The search covers 10 crystals that contain carbon. The goal is a density of 2.94 g/cm³ within 0.40 g/cm³, calculated for each candidate in turn with r2SCAN in VASP.

The table below lists the mean atomic mass of every candidate, which is already known.

```
candidate   structure  mean atomic mass (u)
Hf2Ta4WC7          Cm                    96
NaAuC2N2          R-3                    45
MgZnC2N4   I2_12_12_1                    21
GeSn3C4         P-43m                    60
Al2CO           P-4m2                    20
TaRuCN         P4/mmm                    77
Zr3HfCN3          R3m                    63
Hf4TiC5          Immm                    82
ZrCr2CN2         I4mm                    39
Ge2C             P3m1                    52
```

We pick candidates with a simple rule that holds for crystals that contain carbon: a higher mean atomic mass usually comes with a higher density. For Zr3HfCN3, the first candidate, you obtain 8.62 g/cm³. To bring the value down, you take MgZnC2N4, with a lower mean atomic mass (21 u), and obtain 2.63 g/cm³. The value is close enough to 2.94 g/cm³, so this crystal is the answer.